Using PBEsol in VASP, we calculate the minimum direct gap of 13 films with (11-20) faces that contain chlorine one by one until one reaches 2.169 eV, within 0.200 eV.

Earlier calculations give the mean nearest-neighbour distance for every candidate, as listed below.

```
candidate          crystal structure                    film  mean nearest-neighbour distance (Å)
LiAgCl2(11-20)                  R-3m                   7.4 Å                                 2.43
Mg2PCl(11-20)                  P-6m2                   9.0 Å                                 2.57
CsClO3(11-20)                    R3m                   9.5 Å                                 1.83
Ag2BrCl(11-20)                  R-3m                   3.9 Å                                 2.51
Ca2SbCl(11-20)                  P3m1                   9.2 Å                                 2.81
Li2BrCl(11-20)                     –  8 Å, Cl at the surface                                 2.34
K2BrCl(11-20)                   R-3m                   4.5 Å                                 3.00
LiAg2BrCl2(11-20)               P3m1                   5.8 Å                                 2.46
Ba2TlPCl2(11-20)               P-6m2                   4.4 Å                                 2.98
Na4TlBrCl4(11-20)               R-3m                   8.1 Å                                 2.75
Ba2PCl(11-20)                   R-3m                   9.2 Å                                 3.03
Cd2AsCl(11-20)                   R3m                   4.4 Å                                 2.53
Mg2AsCl(11-20)                   R3m                  10.9 Å                                 2.57
```

Within films with (11-20) faces that contain chlorine, the minimum direct gap has mostly been smaller where the mean nearest-neighbour distance is larger, according to earlier results. This rule, limited to films with (11-20) faces that contain chlorine, steers the choice of candidates.

The search starts with Ca2SbCl(11-20), which gives 1.291 eV.

Because this is too low, we try Mg2PCl(11-20), which has a smaller mean nearest-neighbour distance (2.57 Å), and obtain 1.762 eV.

A linear estimate through the last two results gives a mean nearest-neighbour distance of about 2.36 Å. Next is Li2BrCl(11-20), with 2.34 Å, the closest among the remaining candidates. The result is 5.301 eV.

A straight line through the last two results puts the target at a mean nearest-neighbour distance of about 2.54 Å. Of the candidates left, Cd2AsCl(11-20) comes nearest (2.53 Å), and it gives 2.215 eV.

That is within the tolerance of the target, and this crystal is the one we wanted.